Searching crystals of three elements for a target band gap

BLYP calculations in VASP, one candidate at a time, are used to find which of 8 crystals of three elements has a band gap of 0.373 eV to within 0.090 eV. Before the calculations, each structure was relaxed using HSE06. The table lists the mean atomic mass, known beforehand, for each candidate.

\begin{tabular}{lr}
\hline
candidate & mean atomic mass (u) \\
\hline
Ge2Bi2Se5 (Cm) & 106.45 \\
CuScO2 (R-3m) & 35.12 \\
ZnGeSe3 (R-3) & 74.98 \\
HfTi3O8 (Immm) & 37.51 \\
Ge2Bi2S5 (Cm) & 80.39 \\
ZnGeO3 (R-3) & 37.20 \\
Ge2Bi2Te5 (Cm) & 133.47 \\
Ba4MgO5 (I4/m) & 65.36 \\
\hline
\end{tabular}

The choice of candidates follows a trend seen earlier for crystals of three elements. Those with a higher mean atomic mass mostly have a smaller band gap. The search starts at Ba4MgO5, which gives a band gap of 2.447 eV. Above target. Next is Ge2Bi2Te5, with a higher mean atomic mass of 133.47 u: 0.227 eV. To bring the value up, Ge2Bi2Se5 is chosen for its lower mean atomic mass (106.45 u). Result: 0.406 eV. This crystal matches the target within the tolerance, which ends the search after three runs.